Goal: find the pressure at which the volume per atom of AlFeBi2O6 (P4/mmm) reaches 10.776 Å³, within 0.030 Å³. Calculations with PET-OMat-S in UPET 0.3.1. The grid of settings is fixed at 0, 3, 6 and 12 GPa, so every run has to use one of these.

First run at 12 GPa gives 10.522 Å³. Current result: too low. Because pressure lowers the volume per atom, 6 GPa is the setting to try next. The run gives 10.788 Å³. Close enough to the target of 10.776 Å³. Search finished. For exactly 10.776 Å³, interpolation gives about 6.27 GPa.